Question: which of 11 crystals that contain indium has a band gap of 3.0 eV, within 0.1 eV? The band gap is calculated with PBEsol0 in VASP 6.6.1, one candidate at a time. Lattice parameters and atomic positions come from an earlier relaxation with r2SCAN. Candidates and their known mean atomic mass:

```
candidate            mean atomic mass (u)
InN (zinc blende)                   64.41
Ga3In3Sb5P (Pm)                     99.45
GaInAs2 (P3m1)                      83.60
AlIn4N5 (R3m)                       55.63
AlGa2In2Sb5 (I-4m2)                100.49
YScIn2N4 (Cm)                       52.44
YScInN3 (Imm2)                      48.45
AlIn4P5 (R3m)                       64.11
Al3InN4 (P-43m)                     31.47
ScAl2GaIn2N6 (Cm)                   40.19
InCu7O4 (C2/m)                      51.97
```

Earlier results for crystals that contain indium show that those with a higher mean atomic mass mostly have a smaller band gap. This guides the choice of candidates.

InCu7O4 is taken first. Result: 1.8 eV.

Since the result falls short of the target, the search turns to ScAl2GaIn2N6, whose mean atomic mass is lower, at 40.19 u. Its result is 3.4 eV.

A straight line through the last two results puts the target at a mean atomic mass of about 43.13 u. Of the remaining candidates, YScInN3 comes nearest (48.45 u). It gives 2.9 eV.

This meets the target within the tolerance, and the search among the crystals ends here.